At what strain along [0001] under uniaxial stress does Ti4GaBiC2 (P-6m2) reach a volume per atom of 14.94 Å³, to within 0.01 Å³? Calculations with PET-OMat-S in UPET can settle this. For this one, runs can be done at -0.75, 0, +0.75 and +1.5 % and nowhere in between.

Starting at 0 %, the run gives 15.01 Å³.

The value so far is too high. Since stretching a crystal usually gives it more volume, the next setting to try is -0.75 %, and that gives 14.94 Å³. That is within the tolerance, so the search stops here.